The goal is a maximum zone-centre phonon frequency without LO shift of 604.41 cm⁻¹, within 20.00 cm⁻¹, among 13 crystals of three elements. We calculate candidates one by one with MACE-MPA-0 in MACE.

The table below lists the bulk modulus of each candidate from earlier calculations.

```
candidate  structure  bulk modulus (GPa)
Ni6Sn2P        P-62m              138.94
In2CO          P-6m2               96.42
Ti6NO2         P-31m              187.56
YMgGe           Cmcm               61.35
Ni2AuSb      Heusler              137.40
HfWN            P3m1              221.18
InAsO4          Cmmm              169.18
Ti2CoMo       P4/mmm              160.29
Cr2AlB      P6_3/mmc              188.98
NbAlO4          Pbcn              208.03
NiPdBi2        P-3m1               79.79
ThB2C           R-3m              193.98
HfMnSi      P6_3/mmc              128.82
```

The choice of candidates follows earlier results for crystals of three elements, in which those with a higher bulk modulus mostly show a higher maximum zone-centre phonon frequency without LO shift.

We begin with Ti2CoMo and obtain a maximum zone-centre phonon frequency without LO shift of 278.95 cm⁻¹. Too low, so we pick NbAlO4, with a higher bulk modulus of 208.03 GPa, and get 780.22 cm⁻¹. A straight line through the last two results puts the target at a bulk modulus of about 191.29 GPa. Of the crystals left, Cr2AlB comes nearest, with 188.98 GPa. It gives 615.48 cm⁻¹. The search therefore ends with this crystal as the one we are looking for.